The formation energy is to be calculated with vdW-DF-C09 in SIESTA, one crystal at a time, until one of 11 crystals that contain zirconium is found with a value of -2.7286 eV/atom, within 0.1000 eV/atom. The volume per atom of each candidate is known from earlier calculations and is listed in the table below.

| candidate | structure | volume per atom (Å³) |
|---|---|---|
| SrZr2SnO6 | P4/mmm | 14.17 |
| Sr2ZrHfO6 | P4/mmm | 13.96 |
| BaZrAl4Ge4 | P2/m | 21.64 |
| ZrNF | half-Heusler | 11.54 |
| ZrTiPb2O6 | P4mm | 13.41 |
| BaSrZrTiO6 | Pmm2 | 13.42 |
| SrZrO3 | Pnma | 13.80 |
| ZrCo2Sn | Heusler | 15.05 |
| ZrHfSi2 | P4/mmm | 19.03 |
| ZrHfW2Mo2 | Imm2 | 17.97 |
| Ba2ZrTiO6 | Fm-3m | 13.61 |

In earlier results for crystals that contain zirconium, those with a larger volume per atom mostly also had a higher formation energy. This trend is used to decide which candidate to try next.

The first candidate is ZrCo2Sn, with a formation energy of -0.4130 eV/atom.

The value is too high, so the search turns to a smaller volume per atom: ZrNF, at 11.54 Å³, gives -2.7049 eV/atom.

This value satisfies the tolerance, and the search among the crystals stops with this one.